**Finding a crystal with a given formation energy among crystals of space group P6/mmm that contain tin**

Here the task was to find, among 9 crystals of space group P6/mmm that contain tin, a crystal with a formation energy of 0.20 eV/atom (tolerance 0.02 eV/atom). We worked through them one by one with SevenNet-0 calculations in SevenNet 0.13.0. For every candidate the mean atomic mass was on hand from the start, listed in the table below.

| candidate | mean atomic mass (u) |
|---|---|
| SnSb | 120 |
| ScTi6Sn6 | 80 |
| ScRe6Sn6 | 144 |
| ScMn6Sn6 | 84 |
| CoSn | 89 |
| ScFe6Sn6 | 84 |
| FeSn | 87 |
| NbFe6Sn6 | 88 |
| BaSn5 | 122 |

Earlier work on crystals of space group P6/mmm that contain tin had shown that a higher mean atomic mass mostly meant a higher formation energy, so we chose accordingly.

1. First up was SnSb. Its formation energy was 0.08 eV/atom.
2. That was too low, so the next crystal had a higher mean atomic mass. It was ScRe6Sn6, with 144 u, and it gave 0.20 eV/atom.

That matched 0.20 eV/atom, which made this the crystal we had been after.